Target: a volume per atom of 13.89 Å³ for AlBPN (P-6m2), within 0.02 Å³. I vary the strain along [11-20] under uniaxial stress and calculate with PBE+D3(BJ), using VASP 6.6.1. The available settings are -4.5, -3, -1.5 and 0 %, and nothing in between.

At 0 % the result is 14.03 Å³. The value so far is too high. Since stretching a crystal usually gives it more volume, I moved to -1.5 %, which gave 13.89 Å³. This is close enough to 13.89 Å³. The search ends after two runs.